Calculations with r2SCAN+rVV10 in VASP 6.6.1 are run on one candidate at a time to find which of 9 crystals that contain tantalum has a density of states near the Fermi level of 0.318 states/eV per atom, within 0.030 states/eV per atom. Each structure had first been relaxed with r2SCAN. The mean atomic mass of each candidate is already known and is listed below.

```
candidate  structure  mean atomic mass (u)
TiTaSi4         F222                  56.9
HfTa2NbC4        R3m                  85.2
TiTaRu2       P4/mmm                 107.7
TaNbP2          Pmmn                  84.0
TaVO4           Cmmm                  49.3
Ta3Ge          Pm-3n                 153.9
Ta2NbCN2        Amm2                  82.5
Ta2Ni         I4/mcm                 140.2
HfTa2MoC4        R3m                  85.5
```

Earlier results suggest that, within crystals that contain tantalum, the density of states near the Fermi level is mostly higher where the mean atomic mass is higher. This informs the next choice.

A first calculation, for TiTaSi4, gives 0.245 states/eV per atom. The last result is too low, so a crystal with a higher mean atomic mass comes next: Ta2NbCN2, at 82.5 u. It gives 0.215 states/eV per atom. The result for Ta2NbCN2 moved away from the target, against the rule of thumb, so the mean atomic mass is not all that counts. The search continues. As the value is below the target, HfTa2MoC4 is chosen next for its higher mean atomic mass of 85.5 u. It yields 0.310 states/eV per atom. The result for HfTa2MoC4, 0.310 states/eV per atom, meets the target of 0.318 states/eV per atom.